Among 12 crystals that contain nickel, the target is a volume per atom of 12.4 Å³ to within 0.3 Å³. Calculations use PBEsol in GPAW 26.7.0 and treat one candidate at a time. Known values of mean atomic mass for all candidates:

\begin{tabular}{lrr}
\hline
candidate & structure & mean atomic mass (u) \\
\hline
Hf2NbNiSi4 & Pm & 77.6 \\
NiWSi4 & F222 & 59.1 \\
CrFeNi2 & P4mm & 56.3 \\
NbAl2CoNi2 & Amm2 & 53.9 \\
ZrNbNi2Si4 & Pmmm & 51.7 \\
Ni2SnBi & P-6m2 & 111.3 \\
MnNiPdPt & Pmmm & 103.8 \\
NiCO3 & R-3c & 23.7 \\
KNi2Se2 & I4/mmm & 62.9 \\
Co2NiPd & P2\_1/m & 70.7 \\
TaNiSiGe & Pm & 85.1 \\
InNi4Ge & P-6m2 & 70.4 \\
\hline
\end{tabular}

The search draws on a trend seen earlier for crystals that contain nickel: a higher mean atomic mass mostly comes with a larger volume per atom. The search begins with TaNiSiGe, which gives 14.3 Å³. Too high. Next is InNi4Ge, whose mean atomic mass is lower at 70.4 u. Result: 12.4 Å³. The search therefore ends: this is the crystal sought.